For FeCo (WC type), the aim is a mean nearest-neighbour distance of 2.5116 Å, within 0.0030 Å. The question is what shear strain between [0001] and [11-20] gets there, and MEAM calculations in LAMMPS 22 Jul 2025 answer it. Here the choice is restricted: a run can be set up at 0, +2.25, +4.5 and +6.75 %, but nowhere else.

To begin with, a calculation at +4.5 % yields 2.4913 Å. With the value too low and no direction yet known, the next calculation goes to +6.75 %. It returns 2.4725 Å. A linear estimate puts the target at about +2.1 %. With +2.25 % as the closest available setting, the calculation returns 2.5114 Å. With that, the target of 2.5116 Å is met within the tolerance after three runs.